### Locating a given lattice parameter a among crystals of space group Im-3m that contain germanium

The aim is to identify, among 12 crystals of space group Im-3m that contain germanium, a crystal whose lattice parameter a is 5.904 Å to within 0.100 Å. Candidates are calculated one after another with PET-OMat-S using UPET.

The following table gives the known mean atomic mass for all candidates.

| candidate | mean atomic mass (u) |
|---|---|
| MnNi4Ge3 | 63.4 |
| Ti4Co7Ge6 | 61.2 |
| Ti4Ir7Ge6 | 116.0 |
| Zr4Co7Ge6 | 71.4 |
| AlNi4Ge3 | 60.0 |
| Al3Ni4Ge | 48.5 |
| Zr4Ir7Ge6 | 126.2 |
| Zr4Pt7Ge6 | 127.4 |
| Hf4Ni7Ge6 | 91.8 |
| Co4Si3Ge | 49.1 |
| Co4SiGe3 | 60.2 |
| Ti4Ni7Ge6 | 61.1 |

Among crystals of space group Im-3m that contain germanium, a higher mean atomic mass has mostly gone with a larger lattice parameter a in earlier results, and the search uses this as a guide. The first calculation, for Zr4Ir7Ge6, yields 8.236 Å. To bring the result down, a crystal with a lower mean atomic mass is chosen, namely MnNi4Ge3 at 63.4 u, and it yields 5.855 Å. MnNi4Ge3 gives 5.855 Å, which meets the target of 5.904 Å, after two runs.